The target is a volume per atom of 15.96 Å³ for Mo4As3P (C2), within 0.02 Å³. I varied the biaxial strain in the (100) plane and calculated each setting with PET-OMat-S in UPET. The runs are limited to -1, -0.5, 0, +0.5 and +1 %.

At 0 %, the first result is 15.92 Å³. Right now the value is too low. Since stretching a crystal usually gives it more volume, I moved to +1 %. The value there is 16.14 Å³.

Since the target falls between 0 % and +1 %, I tried +0.5 %. That gives 16.03 Å³. No setting meets the tolerance. 0 % and +0.5 % are neighbours, and the target of 15.96 Å³ falls between their results. Both miss it by too much. The nearest is 0 % at 15.92 Å³. Interpolating linearly, the target would be reached near +0.18 %.